The minimum optical phonon frequency of ZnHgSeS (R3m) was to be brought to 32.2 cm⁻¹, within 0.4 cm⁻¹, by choice of the pressure. The runs used PBE in VASP. Only the settings 0, 1, 2 and 4 GPa were available for the runs.

The run at 0 GPa came first and gave 33.5 cm⁻¹. With the first run already at the end of the available settings and its result too high, only one side was left to search. The run at 2 GPa followed and gave 30.4 cm⁻¹.

The last two runs, joined by a straight line, met the target near 0.8 GPa. The next run used 1 GPa, as near as was available, and gave 32.4 cm⁻¹. The result fell within the tolerance, and no further runs were needed.